Finding the biaxial strain in the (001) plane that gives SiGe3 (P-4m2) a desired density

The question here is at which biaxial strain in the (001) plane the density of SiGe3 (P-4m2) reaches 4.632 g/cm³, within 0.020 g/cm³. Calculations with r2SCAN in VASP 6.6.1 are used to answer it. Calculations are available only at the following settings: -3, -1.5, 0, +1.5 and +3 %.

At +3 %, the first run gives 4.461 g/cm³.

With the result too low, we can rely on a simple physical fact: stretching a crystal usually lowers its density. The setting that this suggests next is +1.5 %, and it gives 4.544 g/cm³.

From a linear estimate based on the last two runs, the target should be reached near -0.1 %. The closest setting we can use is 0 %, and it yields 4.635 g/cm³.

With 4.635 g/cm³ at 0 %, the target of 4.632 g/cm³ is met, and the search ends after three runs.